**In search of the right biaxial strain in the (0001) plane: the density of Sn3Te4 (R-3m)**

My question here is simple: what biaxial strain in the (0001) plane brings the density of Sn3Te4 (R-3m) to 6.054 g/cm³, give or take 0.005 g/cm³? To find out, I ran rVV10 calculations in the unnamed code. I could only run the calculations at -0.75, 0, +0.75 and +1.5 %, so the answer has to come from those settings.

I started at 0 % and got 6.020 g/cm³.

So far the value was too low. It is well established that stretching a crystal usually lowers its density, so the next setting to try was −0.75 %, and it gave 6.057 g/cm³.

Since this is within the tolerance, there was no need for another run.

An interpolation between the runs suggests that exactly 6.054 g/cm³ is reached near −0.689 %.